This search looks for the thickness of a film with (110) faces that gives MgO (rock salt) a band gap of 2.03 eV, with a tolerance of 0.01 eV. All runs use PBEsol in GPAW. Before these calculations, all structures had been relaxed with PBE. The available settings are limited to 6, 9, 12 and 15 Å.

At 6 Å, the first result is 1.96 eV. The starting setting lay at the limit of the range, and its value was below the target. All remaining candidates lay on one side of it. 9 Å was tried next and gave 2.03 eV. This lies within the tolerance of the target, so the search ends.